This entry seeks the biaxial strain in the (001) plane at which TiCu (P4/nmm) has a mean nearest-neighbour distance of 2.5647 Å. A deviation of 0.0020 Å is accepted. The runs use PET-MAD-S 1.6 in UPET. The permitted settings are -4.5, -3, -1.5 and 0 %. Runs at other settings are not possible.

A first calculation at 0 % yields 2.5824 Å. The value so far is too high. It is known that stretching a crystal usually moves its atoms apart. The next setting is chosen on the side this points to. That setting is -3 %. It gives 2.5526 Å. Drawing a straight line through the last two results gives about -1.8 %. The closest setting available is -1.5 %. It yields 2.5657 Å. The tolerance is met. The search is complete after three runs.